At which shear strain between [100] and [001] does the mean nearest-neighbour distance of KLaTi2O6 (P4/mmm) come to 2.104 Å, within 0.001 Å? We answer this with calculations using MACE-MPA-0 in MACE. Only the settings 0, +1.2, +2.4 and +3.6 % were available for the calculations.

We start at 0 %, which gives 2.116 Å. With the first run at an extreme setting and its value too high, every remaining setting lies on one side of it. Of these, we take +1.2 % next, and it gives 2.111 Å. A linear estimate from the last two runs puts the target near +2.9 %, so we run at +2.4 %, the closest setting available, and get 2.107 Å. Going by a straight line through the last two runs, the target lies at about +3.3 %. So the next run is at +3.6 %, the nearest possible setting, which gives 2.104 Å. Since the result now agrees with the target within the tolerance, no further runs are needed.

All of the runs described above are gathered in the table that follows, in the order they were made.

```
strain (%)  mean nearest-neighbour distance (Å)
0                                         2.116
1.2                                       2.111
2.4                                       2.107
3.6                                       2.104
```